# Tuning the volume per atom of Cd2HgO3 (R-3m) by share of Cd replaced by Zn

To establish the share of Cd replaced by Zn at which the volume per atom of Cd2HgO3 (R-3m) equaled 14.98 Å³ to within 0.10 Å³, a series of PBEsol calculations was run in the unnamed plane-wave code. Only the settings 0, 25, 50, 75 and 100 % were available for the calculations.

The starting point was 75 %, with a result of 12.77 Å³. As the value lay below the target and its dependence on the setting was not yet known, a second point at 50 % was calculated. It gave 13.19 Å³. Continuing in the same direction beyond the last setting, a run at 25 % gave 14.16 Å³. A linear estimate from the last two runs placed the target near 4 %. The run at 0 %, the closest available setting, yielded 14.93 Å³. This met the target of 14.98 Å³ within the tolerance, completing the search after four runs.